# Matching a wanted minimum direct gap within crystals that contain rubidium

The target is a minimum direct gap of 4.535 eV, within 0.100 eV. The candidates are 9 crystals that contain rubidium. Each is calculated in turn with PBE in VASP 6.6.1.

We already know the mean atomic mass of every candidate. The table lists these values.

```
candidate     structure  mean atomic mass (u)
Rb2MoO4            C2/m                    47
RbHO               Cmcm                    34
CsRbPtBr3Cl3        R3m                    84
RbF           rock salt                    52
Rb6Br4O            R-3c                    77
RbZn2BBr2O3         R32                    48
CsRbZrCl6         F-43m                    58
RbAgIBr             R3m                   100
RbKCl2           P4/mmm                    49
```

Among crystals that contain rubidium, a higher mean atomic mass mostly goes with a smaller minimum direct gap. Earlier results show this. We use it to pick the next candidate.

The search begins with CsRbPtBr3Cl3. It gives 1.708 eV. The value is too low. We choose Rb2MoO4, whose mean atomic mass is lower, at 47 u. It returns 4.483 eV. This crystal meets the target of 4.535 eV. The search stops here.